The target is a density of 5.77 g/cm³ for LaYAl2O6 (Imm2), within 0.01 g/cm³. The setting to vary is the biaxial strain in the (001) plane. Each run uses PBE in VASP 6.6.1. The choice of setting is limited to 0, +0.5, +1 and +1.5 %.

First run: 0 %. Result: 5.80 g/cm³. The value so far is too high. We know that stretching a crystal usually lowers its density. So the next setting is +0.5 %. It gives 5.76 g/cm³.

This is within the tolerance of the target value. We stop here after two runs. By interpolation, the exact value of 5.77 g/cm³ lies at about +0.375 %.